## The Fermi velocity of ZrNbSiGe (Pmmm) and the biaxial strain in the (100) plane needed to reach a given value

We now ask at which biaxial strain in the (100) plane the Fermi velocity of ZrNbSiGe (Pmmm) reaches 5.229 ×10⁵ m/s, to within 0.005 ×10⁵ m/s, and we answer this with calculations using optB88-vdW in CP2K 2026.2. All crystal structures had first been relaxed with r2SCAN, and the calculations were then carried out on those structures. The calculations, however, can be carried out only at -1, -0.5, 0, +0.5 and +1 %, so any answer has to come from among these settings.

The first run, at 0 %, gives 5.294 ×10⁵ m/s. Since the result is too high and one point does not reveal the direction, we try +0.5 % next and obtain 5.321 ×10⁵ m/s. If we draw a straight line through the last two results, it meets the target at roughly -1.20 %. We therefore run at -1 %, the closest setting available, and obtain 5.228 ×10⁵ m/s. At -1 % we have 5.228 ×10⁵ m/s, close enough to 5.229 ×10⁵ m/s, and the search is complete after three runs.